Using VASP 6.6.1 with PBE, I looked for the biaxial strain in the (0001) plane at which the electronic permittivity of MgZnO2 (P3m1) came to 3.828, allowing a deviation of 0.004. Runs were possible at -1, 0, +1 and +2 % and at no other settings.

The starting point was 0 %, and the run there gave 3.765.

This was too low. With only one result I could not tell which way to move, so the second run was at -1 %, giving 3.744.

The result moved the wrong way, so the next setting was +1 %, on the opposite side. It gave 3.793.

The last two runs, joined by a straight line, pointed to about +2.4 %. The closest setting I could use was +2 %, and it gave 3.827.

That matched the target of 3.828 within the tolerance, so I stopped.